At which biaxial strain in the (10-10) plane does the volume per atom of Ta3V3GaGe (R3) come to 15.075 Å³, within 0.010 Å³? Calculations with PBEsol in VASP 6.6.1 answer this. At present, the runs are limited to -1.5, -0.75, 0, +0.75 and +1.5 %.

The first run, at 0 %, gives 15.041 Å³.

So far the result is too low, and stretching a crystal usually gives it more volume. This points to +0.75 % as the next setting. It gives 15.095 Å³.

No setting meets the tolerance. The target of 15.075 Å³ lies between the results for 0 % and +0.75 %, which are neighbouring settings, but neither is close enough. The closer one is +0.75 %, with 15.095 Å³. A straight line between the two results reaches the target at about +0.47 %.